The search looks for the strain along [010] under uniaxial stress that brings the uniaxial stress of WMoN2 (C2/m) to 2.966 GPa within 0.600 GPa, using MACE-MPA-0 calculations in MACE. Each run must use one of the following settings: -1, -0.5, +0.5 and +1 %.

Run 1 at -1 %: -5.780 GPa.

The current value is too low. Since more stretching needs more tensile stress, the next run uses -0.5 %, which gives -2.834 GPa.

The last two runs give a linear estimate of about +0.48 %, so the next run is at +0.5 %, the nearest available setting. It gives 2.680 GPa.

The run at +0.5 % gives 2.680 GPa, which meets the target of 2.966 GPa. The search took three runs.